Using PET-MAD-S 1.6 in UPET, I searched for the biaxial strain in the (0001) plane at which Si2GeSn2 (R3m) has a density of 4.534 g/cm³, to within 0.010 g/cm³. The available runs cover -2, -1, 0, +1 and +2 % and nothing in between.

Starting at 0 %, I obtain 4.597 g/cm³.

With the value too high, I used what is known from physics: stretching a crystal usually lowers its density. That pointed me to +1 %, and the run gave 4.534 g/cm³.

That is close enough, so no further runs were needed.